**Selecting one of the lithium vacancies in crystals that contain lithium by defect formation energy**

This section searches 11 lithium vacancies in crystals that contain lithium for one with a defect formation energy of 0.419 eV within 0.100 eV. Each candidate's defect formation energy is calculated in turn with SevenNet-l3i5, using SevenNet.

The candidates and their outward shift of the neighbours, as obtained in earlier calculations, are tabulated below.

| candidate | crystal structure | defect | mean outward shift of neighbours (Å) |
|---|---|---|---|
| LiAlO2 | R-3m | Li vacancy, cell of 63 atoms | 0.05 |
| Li4GeO4 | Cmcm | Li vacancy (site 1 of 2), cell of 35 atoms | 0.10 |
| Li3TaO4 | I-43m | Li vacancy, cell of 31 atoms | 0.08 |
| LiTi2O4 | spinel | Li vacancy, cell of 27 atoms | 0.06 |
| Li5BrCl4 | Immm | Li vacancy (site 3 of 3), cell of 29 atoms | 0.09 |
| LiNbO3 | R3c | Li vacancy, cell of 39 atoms | 0.11 |
| Li | bcc | Li vacancy, cell of 53 atoms | -0.26 |
| LiIO3 | P6_3 | Li vacancy, cell of 29 atoms | 0.14 |
| Li6BrCl5 | P2/m | Li vacancy (site 4 of 4), cell of 23 atoms | 0.09 |
| LiAuS | Fddd | Li vacancy, cell of 23 atoms | 0.12 |
| NaLiNb2O6 | R3 | Li vacancy, cell of 39 atoms | 0.13 |

In earlier work on lithium vacancies in crystals that contain lithium, those with a larger outward shift of the neighbours were mostly found to have a higher defect formation energy. Candidates are picked with this in mind.

1. A first calculation, for the Li vacancy in Li5BrCl4, returns 3.662 eV.
2. This is too high, so a crystal with a smaller outward shift of the neighbours comes next: the Li vacancy in Li, whose outward shift of the neighbours is -0.26 Å. It gives 0.373 eV.

With this the search is complete after two runs: this is the crystal required.